The aim is to find the pressure at which the band gap of Li2Se (antifluorite) reaches 3.23 eV, to within 0.01 eV. This is answered with PBE+D3 calculations in PySCF. Note on method: the structures were relaxed with PBEsol ahead of, and independently of, the calculations reported here. Runs may be carried out at 0, 1.5, 3 and 6 GPa, and at no other settings.

The search begins at 0 GPa, where the value is 3.39 eV. Next is 1.5 GPa, which gives 3.35 eV. It was chosen because the first run, at an extreme of the range, gave a value above the target, so only one side of the range was left to search. Fitting a straight line to the last two results puts the target at roughly 6.0 GPa. The closest setting that can be used is 6 GPa, and it gives 3.23 eV. The target is reached to within tolerance, and the search ends.